Finding the share of F replaced by H that gives K3TeF (Pm-3m) the wanted lattice parameter a

For K3TeF (Pm-3m), the lattice parameter a should come to 7.4202 Å, within 0.0060 Å, and the task is to find the share of F replaced by H that does this. Calculations are made with PBEsol in GPAW 26.7.0. Runs are possible only at the following settings: 0, 33.3, 66.7 and 100 %.

The first run, at 100 %, gives 7.4691 Å. The starting point was the extreme setting, and the value it produced was too high. Because no setting lies further out, the remaining candidates are all on one side. Running 33.3 % gives 7.4069 Å. The target lies between the results at 33.3 % and 100 %, so the next run is at 66.7 %, between them. It gives 7.4385 Å. The available settings do not allow a result within the tolerance of the target. The two neighbours 33.3 % and 66.7 % bracket the target of 7.4202 Å, but both miss it. The better of them is 33.3 %, with 7.4069 Å. Drawing a straight line between their results, the target is reached at about 47 %.